## Screening sheets that contain zirconium for a chosen band gap

The task is to find, among 14 sheets that contain zirconium, a crystal with a band gap of 1.377 eV, give or take 0.060 eV. We compute the candidates one by one with r2SCAN+D3(BJ) in VASP.

We already have the mean nearest-neighbour distance of every candidate from earlier calculations. The table shows them.

| candidate | form | mean nearest-neighbour distance (Å) |
|---|---|---|
| ZrHf3Se3S5 | single layer | 2.570 |
| ZrHfSn2S8 | 2 layers | 2.539 |
| ZrHfTaS6 | 2 layers | 2.496 |
| ZrPtSe2S2 | 4 layers | 2.477 |
| ZrHf2TiSe8 | 2 layers | 2.613 |
| ZrHfSe3S | single layer | 2.609 |
| ZrSnSe2S2 | single layer | 2.599 |
| Zr2TiSe6 | single layer | 2.619 |
| ZrBrN | 3 layers | 2.346 |
| ZrS2 | 4 layers | 2.563 |
| ZrIN | single layer | 2.420 |
| Zr2HfTiSe8 | 2 layers | 2.627 |
| Zr2PtSnS8 | 2 layers | 2.466 |
| ZrSeS | 3 layers | 2.606 |

Among sheets that contain zirconium, mean nearest-neighbour distance and band gap mostly move in opposite directions: a larger mean nearest-neighbour distance tends to mean a smaller band gap. This guides our choice. For ZrSeS, the first candidate, the band gap is 0.919 eV. Below target. ZrS2 has a smaller mean nearest-neighbour distance, 2.563 Å, and gives 1.344 eV. The result meets the target of 1.377 eV, so this is our crystal.